We seek the pressure at which the static permittivity of ScInN2 (R-3m) reaches 37.98 within 0.30, using calculations with r2SCAN in the unnamed plane-wave code. Calculations are available only at 0, 2, 4, 6 and 8 GPa.

At 0 GPa, the first run yields 40.12. The value from the first run, made at an extreme setting, exceeds the target. The search therefore moves to the settings on one side, starting with 4 GPa, which gives 36.33. From a straight line through the last two results, the target lies at about 2.3 GPa. We run at 2 GPa, the nearest setting available, and obtain 38.08. This is within tolerance of the target, and the search ends.